For GaAs (zinc blende), the pressure that gives a density of 5.488 g/cm³, within 0.030 g/cm³, is sought with bond-order calculations in LAMMPS. Available settings for runs: 0, 2, 4 and 8 GPa, and none in between.

Starting at 0 GPa gives 5.287 g/cm³.
The value so far is too low. Since pressure raises the density, the next run uses 4 GPa, which gives 5.550 g/cm³.
The results at 0 GPa and 4 GPa bracket the target. At 2 GPa, between them, the result is 5.423 g/cm³.
The target of 5.488 g/cm³ lies between the results for 2 GPa and 4 GPa, the two neighbouring settings, and is matched by neither within tolerance, so no setting is found. 4 GPa is closest, with 5.550 g/cm³. A linear estimate between them gives about 3.0 GPa.